## Locating a target mean nearest-neighbour distance for Si7Ge (P-43m) by scanning the biaxial strain in the (001) plane

For Si7Ge (P-43m), the biaxial strain in the (001) plane giving a mean nearest-neighbour distance of 2.343 Å within 0.002 Å is sought through r2SCAN calculations in GPAW. Within this study, simulations are restricted to -2.4, -1.2, 0, +1.2 and +2.4 %.

The first run, at -1.2 %, gives 2.355 Å.

At this stage the result is too high. It is known that stretching a crystal usually moves its atoms apart. The search therefore moves to -2.4 %, which yields 2.343 Å.

Agreement with the target of 2.343 Å is within the tolerance, which concludes the search after two runs.